# Locating a target Young's modulus within a set of crystals of space group Pm

Calculations with the unnamed code at the rVV10 level were carried out candidate by candidate to find which of 12 crystals of space group Pm has a Young's modulus of 14 GPa within 2 GPa. For each candidate, the table below gives the formation energy obtained in earlier calculations.

```
candidate,formation energy (eV/atom)
ReMoSeS3,-0.58
Ag2C2SN2O,-0.04
ZrTiP2Cl2,-1.15
ZnSnS2,-0.61
Cu2C2SN2O,-0.10
Au2C2SN2O,0.05
GeSnTeSe,-0.25
Ga2TeSe,-0.43
Bi3SbSe4S2,-0.40
BiSb3Se4S2,-0.34
TaNbMo2S8,-1.06
GePb3Se4,-0.31
```

In earlier results for crystals of space group Pm, crystals with a higher formation energy mostly had a lower Young's modulus, which guides the selection here.

A first calculation for Ag2C2SN2O gives 10 GPa.

As the result is too low, Cu2C2SN2O was taken next because of its lower formation energy, −0.10 eV/atom, and it gives 14 GPa.

With this result, the search has found the crystal it was looking for, after two runs.